Screening crystals of three elements by mean nearest-neighbour distance

Which of 11 crystals of three elements has a mean nearest-neighbour distance of 1.994 Å, within 0.030 Å? I calculate the mean nearest-neighbour distance with MACE-MPA-0+D3(BJ) in MACE, one candidate at a time. For all candidates, the mean atomic mass is known in advance:

```
candidate,structure,mean atomic mass (u)
Ce2ZrO6,P-3m1,52
YGaO3,P3m1,41
Zn2SeS,I2_12_12_1,60
BeCd3O4,P3m1,51
CrTeO6,Pm,34
RbZnCl3,P6_3/mmc,51
Cd2TeSe,Cm,108
Rb2GeS3,C2/m,57
HfSeS,Cm,97
As2Se2O,P4/nmm,65
CdHgS2,P-4m2,94
```

Among crystals of three elements, those with a higher mean atomic mass have mostly shown a larger mean nearest-neighbour distance in earlier results. I relied on this when selecting candidates.

CdHgS2 comes first, and its mean nearest-neighbour distance is 2.550 Å. That is too high, so I take a crystal with a lower mean atomic mass next: RbZnCl3, with 51 u. It gives 2.671 Å. Contrary to the rule of thumb, RbZnCl3 took the value further from the target. The mean atomic mass clearly does not decide everything, and I go on. To bring the value down, I pick CrTeO6, with a lower mean atomic mass (34 u), and get 1.737 Å. A linear estimate from the last two results points to a mean atomic mass near 39 u. The closest remaining candidate is YGaO3, at 41 u, which gives 2.021 Å. With this result, the search is complete. This is the crystal I was after.